The question addressed was at what biaxial strain in the (010) plane the volume per atom of TiTa2MoS8 (Pmm2) would be 19.04 Å³, with a tolerance of 0.02 Å³. It was answered by a series of r2SCAN+D3(BJ) calculations in VASP. Runs were possible only at the following settings: -0.5, 0, +0.5 and +1 %.

At +0.5 %, the initial calculation yielded 19.19 Å³.

The current value was too high, and because stretching a crystal usually gives it more volume, the search turned to the side this implied. At 0 % the result was 19.04 Å³.

The value was within the tolerance, so the search concluded after two runs.